The question here concerns Cs2PtC2 (P-3m1): what share of Cs replaced by K brings its lattice parameter c to 5.2660 Å, give or take 0.0008 Å? Calculations with PBE, carried out in CP2K, provide the answer. For this question we are restricted to runs at 0, 25, 50, 75 and 100 %.

The first run, at 25 %, gives 5.2607 Å. The result is too low, but a single run leaves the direction open. A second calculation at 50 % gives 5.2537 Å.

From the last two points, a straight line hits the target at about 6 %. Running at 0 %, as close as the settings allow, yields 5.2656 Å. That is within the tolerance around the target of 5.2660 Å, which brings the search to an end.